# Tuning the band gap of GeSnS4 (P2/m) by shear strain between [010] and [001]

This search finds the shear strain between [010] and [001] that brings the band gap of GeSnS4 (P2/m) to 0.66 eV, with a tolerance of 0.01 eV. All runs were done with PBE+D3(BJ) in GPAW. Only the settings 0, +2.25, +4.5 and +6.75 % can be used here, so any value in between has to be judged from these runs.

Run 1 is at 0 % and yields 0.82 eV. Starting from an extreme setting, the first result was too high. Settings on that side are exhausted by definition, so we move inward to +2.25 %. The result there is 0.76 eV. Drawing a straight line through the last two results, the target falls at about +6.0 %. The nearest setting we can use is +6.75 %. It gives 0.54 eV. Fitting a straight line to the last two runs gives about +4.3 %. The nearest available setting, +4.5 %, yields 0.66 eV. This is acceptably close to the target of 0.66 eV, so the search is complete.